## Candidates from crystals that contain oxygen with a target shear modulus

Candidates: 10 crystals that contain oxygen. Target: a shear modulus of 41.10 GPa, within 2.00 GPa. Method SevenNet-0, code SevenNet, one candidate per run.

From earlier calculations, the formation energy values are as follows.

| candidate | formation energy (eV/atom) |
|---|---|
| MgPtO2 (R-3m) | -1.41 |
| BaHfO2 (R3m) | -2.44 |
| Sc2SnO5 (Cmcm) | -2.87 |
| Mg2GaIn3O8 (R-3m) | -1.95 |
| MgCu3O4 (P3m1) | -1.00 |
| La2YCu3O6 (C2/m) | -2.37 |
| ScAlO3 (R3c) | -3.28 |
| La2AlRuO6 (R-3) | -2.70 |
| CeGeO4 (I4_1/a) | -2.56 |
| NbRuO4 (Cmmm) | -1.81 |

The choice follows a trend seen in earlier results for crystals that contain oxygen: where the formation energy is higher, the shear modulus is mostly lower.

Run 1 is La2YCu3O6. Its shear modulus is 24.93 GPa.

Too low. The next choice is La2AlRuO6, whose formation energy is lower at -2.70 eV/atom. It yields 41.04 GPa.

This crystal meets the criterion, so no further candidates are checked.